A volume per atom of 12.4 Å³, within 0.2 Å³, is targeted for Ga2O3 (R-3c) by varying the share of Ga replaced by In. All runs were made in the unnamed plane-wave code with PBE. Only a fixed set of settings can be used for the runs, namely 0, 25, 50, 75 and 100 %.

A first calculation was made at 25 %, giving 10.8 Å³. This is too low, and from one run the direction to go is not known, so a second run is made at 0 %. It gives 10.1 Å³. The linear estimate based on the last two points is about 82 %. Since 75 % is the nearest setting that can be used, it was run next and yields 12.4 Å³. That lies within the tolerance, and no further runs were needed.